Which of 14 crystals that contain selenium has a band gap of 1.918 eV, within 0.100 eV? The band gap is calculated with r2SCANh in VASP 6.6.1, one candidate at a time. All structures used here come from an earlier relaxation with r2SCAN. The mean atomic mass of each candidate is already known and is listed below.

```
candidate        structure  mean atomic mass (u)
Ca5MgSe6                Cm                    58
CaSe           zinc blende                    60
Cu4Hg2GeSnSe8         Amm2                    92
CdSe              wurtzite                    96
Cs2MnSe2              Ibam                    96
Cd3SeS2               Imm2                    80
CaMg5Se6                Cm                    53
Zn3Cd2Se2S3            R3m                    68
Zn5Se2S3               R3m                    58
Cd6SeS5                 Cm                    76
Pb4Se3S              P-6m2                   137
CdHgTeSe                Pm                   130
Cd3Se2S                 Cc                    88
InAgSe2              I-42d                    95
```

Among crystals that contain selenium, a higher mean atomic mass has mostly gone with a smaller band gap in earlier results. The search uses this to pick candidates.

For Cu4Hg2GeSnSe8, the first candidate, the result is 0.297 eV. That is below the target, so the next candidate has a lower mean atomic mass: Ca5MgSe6, at 58 u. It gives 4.052 eV. From the last two results, a straight line meets the target at a mean atomic mass of roughly 77 u. Among those left, Cd6SeS5 is nearest with 76 u, and its result is 2.029 eV. Through the last two results a straight line suggests a mean atomic mass near 77 u. Cd3SeS2, at 80 u, is the nearest of the remaining candidates and gives 1.892 eV. That matches the target 1.918 eV within the tolerance, and the search ends after four runs.